### The biaxial strain in the (001) plane at which GeSnSe4 (I-4) reaches a given density

This part of the data set asks at which biaxial strain in the (001) plane the density of GeSnSe4 (I-4) reaches 4.901 g/cm³, within 0.006 g/cm³. The answer comes from calculations with PBEsol in VASP. Calculations exist at -0.8, 0, +0.8 and +1.6 %. Settings in between were not run.

The search starts at 0 %, where the result is 4.912 g/cm³. The value so far is too high. Since stretching a crystal usually lowers its density, the next run uses +0.8 %, which gives 4.880 g/cm³. The search ends without a match. Of the available settings, 0 % and +0.8 % are neighbours, and their results fall on either side of 4.901 g/cm³. Neither lies within the tolerance. The nearer one is 0 %, at 4.912 g/cm³. Interpolating linearly between them gives about +0.28 % for the target.